# Screening films that contain tellurium by ionisation energy

The aim is to find, among 8 films that contain tellurium, a crystal whose ionisation energy comes to 4.93 eV within 0.02 eV. The ionisation energy of one candidate at a time is calculated with WC in PySCF 2.15.1. The geometries come from an earlier relaxation with PBE and were kept as they were for the present calculations.

For each candidate, the band gap is already available from earlier calculations and is collected in the table that follows.

```
candidate,crystal structure,film,band gap (eV)
Cd2TeSe(11-20),P3m1,9.1 Å,1.45
PbTe(110),rock salt,4.6 Å,1.11
Zn3TeSe2(110),–,"12 Å, Te at the surface",1.29
Ge2TeS(010),Cm,8.1 Å,0.94
Hg2TeSe(11-20),P3m1,6.9 Å,1.14
Ge4SnTe4S(010),Cm,6.3 Å,0.65
GeSnTeS(010),Cm,4.2 Å,1.04
Pb3TeSe2(010),C2/m,20.2 Å,0.33
```

Since earlier results for films that contain tellurium show that those with a larger band gap mostly also have a higher ionisation energy, the band gap served as a guide in choosing the next candidate. The search starts with Hg2TeSe(11-20), whose ionisation energy comes out at 5.35 eV. To bring the value down, the search turns to Ge4SnTe4S(010), which has a smaller band gap of 0.65 eV. Its result is 4.92 eV. With this the search ended, since this crystal meets the target of 4.93 eV, after two runs in total.